### Biaxial strain in the (0001) plane as a control on the density of MgZn4Se2S3 (R3m)

The aim here is to find the biaxial strain in the (0001) plane at which MgZn4Se2S3 (R3m) attains a density of 4.26 g/cm³, to within 0.01 g/cm³. The density is computed with PBEsol in VASP. No settings other than -2.4, -1.6, -0.8 and 0 % were considered in the runs.

The first run, at 0 %, gives 4.24 g/cm³.

The current value is too low, and the physics offers a clear guide here: stretching a crystal usually lowers its density. Following this, the search turns to −0.8 %, where the value is 4.29 g/cm³.

No available setting meets the target of 4.26 g/cm³ within the tolerance. The results for the neighbouring settings −0.8 % and 0 % bracket it, but both miss. Of the two, 0 % comes closest, giving 4.24 g/cm³, and linear interpolation places the target at roughly −0.32 %.